Which thickness of a film with (111) faces gives CeB6 (Pm-3m) a mean nearest-neighbour distance of 1.817 Å, within 0.001 Å? Runs with PBE in GPAW settle it. Calculations can be done at 4.8, 7.1, 9.5 and 11.9 Å and at no other setting.

First run: 7.1 Å, result 1.810 Å. Too low. One point gives no direction, so the next run is at 9.5 Å, with 1.812 Å. The last step went the right way but not far enough. At 11.9 Å, further on, the result is 1.817 Å. Close enough to the target. Search finished after three runs.